**Looking among films with (001) faces for a given ionisation energy**

Among 12 films with (001) faces, we look for one with an ionisation energy of 3.663 eV, to within 0.100 eV. Each candidate is calculated in turn with r2SCAN, using VASP 6.6.1.

The following table lists the band gap for each candidate, taken from earlier calculations.

| candidate | crystal structure | film | band gap (eV) |
|---|---|---|---|
| ZnSi2SnO6(001) | C2/c | 7.7 Å | 3.2 |
| CsCl(001) | rock salt | 7.1 Å | 5.4 |
| AgCl(001) | rock salt | 8.2 Å | 1.6 |
| HfSnO4(001) | P2_1/m | 13.6 Å | 2.8 |
| Ba2PdO3(001) | Immm | 13.2 Å | 0.4 |
| YN(001) | rock salt | 12.1 Å | 0.6 |
| Cu2S(001) | P4_32_12 | 13.0 Å | 1.2 |
| GeO2(001) | P4_12_12 | 10.8 Å | 2.7 |
| SrCaTe2(001) | – | 13 Å, Ca at the surface | 2.3 |
| RbBSe3(001) | P2_1/c | 11.9 Å | 1.9 |
| NbInO4(001) | P2/c | 10.3 Å | 3.1 |
| ZrTiO4(001) | P2_1 | 10.2 Å | 3.0 |

In earlier results for films with (001) faces, the band gap and the ionisation energy mostly rise together: a larger band gap tends to come with a higher ionisation energy. This informs which candidate we take. Our first choice is Ba2PdO3(001). The result is 2.388 eV. Too low. The next candidate, AgCl(001), has a larger band gap of 1.6 eV and gives 5.681 eV. The straight line through the two most recent results meets the target at a band gap near 0.9 eV. So Cu2S(001) is next, at 1.2 eV, and it gives 4.593 eV. A straight line through the last two results puts the target at a band gap of about 0.9 eV. Of the remaining candidates, YN(001) comes nearest (0.6 eV), and it gives 3.326 eV. Here the search comes to an end, and without a result. What the computations and the guiding rule tell us is that the band gap of the wanted crystal lies between 0.6 eV and 1.2 eV. None of the candidates still untried sits in that range. For reference, the closest we got was 3.326 eV, for YN(001), across four runs in total.